## Setting the band gap of BaSrTi2O6 (Amm2) by means of the strain along [100] under uniaxial stress

I searched for the strain along [100] under uniaxial stress at which the calculated band gap of BaSrTi2O6 (Amm2) equals 1.98 eV within 0.01 eV. All runs used PBEsol in Quantum ESPRESSO 7.5. Only a fixed set of settings could be run, namely -1, -0.5, 0, +0.5 and +1 %.

My first calculation was made at 0 % and gave 2.02 eV.

The value was too high. Since one run alone does not indicate the direction, a second run followed at +1 %, giving 1.98 eV. The result meets the target of 1.98 eV within the tolerance, which ended the search after two runs.